# Crystals of three elements: selection by density

A search was made among 11 crystals of three elements for a density of 9.47 g/cm³, within 0.30 g/cm³, with each candidate calculated in turn using r2SCAN in the unnamed plane-wave code.

Values of the mean atomic mass, already known for every candidate, are given in the table below.

| candidate | structure | mean atomic mass (u) |
|---|---|---|
| Al2In3As5 | I-4m2 | 77.30 |
| TiNbO4 | P-4m2 | 34.13 |
| Ta3NbSi2 | Fmm2 | 115.32 |
| YCuS2 | Pnma | 54.14 |
| In2Ni3S2 | R-3m | 67.12 |
| Ca3SiO | Imma | 32.86 |
| V4C3O | Cmmm | 31.98 |
| K4ICl3 | Pm-3m | 48.71 |
| NiPtSi2 | Pmn2_1 | 77.49 |
| Y3ZrN4 | Cmmm | 51.75 |
| Cu2AgRh | P4/mmm | 84.47 |

Earlier work on crystals of three elements had shown a general tendency for a higher mean atomic mass to accompany a higher density, and the search followed this tendency. For Ta3NbSi2, the first candidate, the calculated density was 11.91 g/cm³. The value lay above the target, so the search moved to a lower mean atomic mass. For Cu2AgRh, with 84.47 u, the calculation gave 10.46 g/cm³. By a linear estimate from the two latest results, the target corresponds to a mean atomic mass of about 63.41 u. The closest remaining candidate, In2Ni3S2 at 67.12 u, yielded 6.93 g/cm³. A linear estimate based on the last two results gave a mean atomic mass of about 79.60 u. The candidate NiPtSi2, with 77.49 u, was closest and resulted in 9.47 g/cm³. The crystal was therefore the one sought, and the search concluded.